The task is to find the strain along [100] under uniaxial stress at which Si4GeSn3 (Cm) has a uniaxial stress of −2.2 GPa, within 0.2 GPa, using PBEsol calculations in VASP 6.6.1. Here the choice is restricted: a run can be set up at -2, -1, +1 and +2 %, but nowhere else.

At +1 %, the starting point, the result is 1.0 GPa. The result so far is too high, and physics points the way: more stretching needs more tensile stress. Moving accordingly to −2 % gives −2.1 GPa. That is within the tolerance, so the search ends after two runs.